The target is a maximum zone-centre phonon frequency without LO shift of 406.23 cm⁻¹, within 20.00 cm⁻¹, and the candidates are 14 crystals that contain cadmium. Calculations with PET-OMat-S in UPET are run for one candidate after another. Before the search begins, the bulk modulus of each candidate is taken from earlier calculations and listed in the table that follows.

```
candidate    structure  bulk modulus (GPa)
LiLaCdSb2         Pmmm                39.7
Cd7HgSe8          P3m1                44.4
Cd3Ni3S4            Pm                51.5
Sr2Cd5Pt5        P-6m2                81.1
MgCdTe2           P3m1                34.8
ZnCd2HgSe4          Cm                45.7
MgBeCd2Se4        Pmm2                49.3
MgCd3Te2Se2       P3m1                38.9
MgCdCuO3          Cmcm               107.5
Ca2AlCd2As         P-6                44.8
HgCdSe2            R3m                42.6
Ti3CdN           Pm-3m               147.7
CdSiAs2            R3m                50.5
CaCdSn2         P4/mmm                40.9
```

For crystals that contain cadmium, earlier results indicate that the maximum zone-centre phonon frequency without LO shift is mostly higher where the bulk modulus is higher. The search uses this to decide which candidate to try.

The first candidate is MgCd3Te2Se2, with a calculated maximum zone-centre phonon frequency without LO shift of 263.98 cm⁻¹. Because the value is too low, the search turns to Cd3Ni3S4, which has a higher bulk modulus (51.5 GPa). The calculation gives 405.40 cm⁻¹. This crystal is the one that was looked for, so the search ends here.